To see at which strain along [010] under uniaxial stress Zn3TeSeS (Cm) attains a volume per atom of 24.040 Å³, within 0.010 Å³, we run a sequence of calculations with PBE in VASP. The calculations are limited to a fixed set of settings, namely -2.4, -1.6, -0.8 and 0 %, and no values in between are available.

At -2.4 %, the starting point, the result is 23.947 Å³.

The value so far is too low. Since stretching a crystal usually gives it more volume, the next setting should lie on the side this indicates, and so we take -1.6 %, which gives 24.038 Å³. With this the target of 24.040 Å³ is reached within the tolerance, and the search ends after two runs.